# Selecting from films that contain magnesium on the basis of surface energy

Here 14 films that contain magnesium are searched for a surface energy of 1.38 J/m², within 0.04 J/m², with one candidate at a time calculated by r2SCAN in VASP 6.6.1.

For each candidate, earlier calculations give the mean nearest-neighbour distance shown in the table.

<table>
<tr><th>candidate</th><th>crystal structure</th><th>film</th><th>mean nearest-neighbour distance (Å)</th></tr>
<tr><td>Mg2SeS(100)</td><td>Pmmn</td><td>7.5 Å</td><td>2.47</td></tr>
<tr><td>MgReN2(11-20)</td><td>P6_3/mmc</td><td>7.2 Å</td><td>2.04</td></tr>
<tr><td>MgCdTe2(11-20)</td><td>P3m1</td><td>6.9 Å</td><td>2.76</td></tr>
<tr><td>MgHgSe2(11-20)</td><td>R3m</td><td>6.4 Å</td><td>2.55</td></tr>
<tr><td>MgGaNi2(110)</td><td>Heusler</td><td>4.1 Å</td><td>2.47</td></tr>
<tr><td>MgZnO2(11-20)</td><td>R3m</td><td>8.1 Å</td><td>1.92</td></tr>
<tr><td>MgCdSeS(11-20)</td><td>P3m1</td><td>6.3 Å</td><td>2.45</td></tr>
<tr><td>MgPbSe2(11-20)</td><td>R-3m</td><td>6.1 Å</td><td>2.72</td></tr>
<tr><td>MgPbTeSe(11-20)</td><td>R3m</td><td>6.4 Å</td><td>2.73</td></tr>
<tr><td>MgZn2O3(010)</td><td>Imm2</td><td>4.8 Å</td><td>1.88</td></tr>
<tr><td>MgSe(11-20)</td><td>wurtzite</td><td>8.4 Å</td><td>2.51</td></tr>
<tr><td>Mg2PCl(11-20)</td><td>P-6m2</td><td>11.2 Å</td><td>2.54</td></tr>
<tr><td>MgZnSeS(11-20)</td><td>P3m1</td><td>6.0 Å</td><td>2.37</td></tr>
<tr><td>MgCdS2(11-20)</td><td>R-3m</td><td>11.4 Å</td><td>2.53</td></tr>
</table>

For films that contain magnesium, earlier results indicate that the surface energy is mostly lower where the mean nearest-neighbour distance is larger. The search uses this as a guide. Calculated first, MgCdS2(11-20) gives 0.85 J/m². Next, because the value is too low, comes MgReN2(11-20), whose mean nearest-neighbour distance of 2.04 Å is smaller. Its result is 1.37 J/m². Since this is within the tolerance of the target value, this crystal is the one that was looked for, found after two runs.